We sought the biaxial strain in its plane at which the band gap of Si3C5 (single layer) reaches 0.54 eV, within 0.02 eV, using PBE calculations in GPAW 26.7.0. Only the settings -1.6, -0.8, 0, +0.8 and +1.6 % can be computed.

At 0 %, the first calculation gave 0.66 eV. The value was too high, but one run cannot show the direction. We therefore ran a second calculation at +1.6 % and obtained 0.84 eV.

The last two runs define a straight line that meets the target at roughly -1.07 %. The nearest setting we could use was -0.8 %, and it gave 0.55 eV. This lies within the tolerance of the target value. No further runs are needed.